The question here is at which pressure the lattice parameter c of CsLuBr2Cl2 (R3m) reaches 26.56 Å, within 0.04 Å. We'll answer it with PBEsol calculations in GPAW. The runs are limited to 0, 0.5, 1, 1.5 and 2 GPa, with nothing in between.

The first run, at 0 GPa, gives 26.77 Å. The value so far is too high, and we know that pressure usually shortens the lattice parameters. That points us to 1 GPa, which gives 26.31 Å. If you draw a straight line through the last two points, it reaches the target near 0.46 GPa. So we go to 0.5 GPa, the closest available, and get 26.53 Å. We can stop here. At 0.5 GPa the value is 26.53 Å, which meets the target of 26.56 Å, after three runs.